**On the biaxial strain in the (0001) plane required for a given mean nearest-neighbour distance of La2O3 (P-3m1)**

For La2O3 (P-3m1), the biaxial strain in the (0001) plane is sought at which the mean nearest-neighbour distance equals 2.4431 Å within a tolerance of 0.0020 Å. The calculations are done with PBEsol in VASP 6.6.1. The settings for which runs can be made are limited to -1.6, -0.8, 0, +0.8 and +1.6 %. Values between or beyond these cannot be calculated.

Starting at +0.8 %, the calculation gives 2.4296 Å.

It is known that stretching a crystal usually moves its atoms apart. As the value so far is too low, the next setting lies on the side this indicates, and the run at +1.6 % gives 2.4418 Å. This lies within the tolerance of the target value, and no further runs are needed.